This part of the data set records a search for the biaxial strain in the (0001) plane that brings the density of HfW3C2 (P6_3/mmc) to 15.715 g/cm³, to within 0.030 g/cm³, using calculations with vdW-DF-cx in SIESTA. Calculations in this data set can be run only at -2, -1, 0, +1 and +2 %, and no intermediate settings are available.

Starting at +2 %, the value obtained is 15.382 g/cm³. The result up to here was too low. Given that stretching a crystal usually lowers its density, the appropriate next setting was +1 %, and it gave 15.536 g/cm³.

According to a linear estimate based on the last two runs, the target is reached at about -0.2 %. The nearest available setting is 0 %, where the result is 15.695 g/cm³. The result falls within the tolerance around the target 15.715 g/cm³, which ended the search after three runs.